# Minimum direct gap of MgBr2 (CdI2 type) versus number of layers: search for a target value

The minimum direct gap of MgBr2 (CdI2 type) should reach 4.69 eV, within 0.01 eV. The number of layers needed for this is found by PBE+D3(BJ) calculations in VASP. Runs can be made at 1, 2, 3 and 4 layers and at no other settings.

A first run at 4 layers gives 4.58 eV.

With the value of the first run too low at the extreme setting, the search can proceed in one direction only. It continues with 2 layers, giving 4.69 eV. The result is within tolerance, which ends the search after two runs.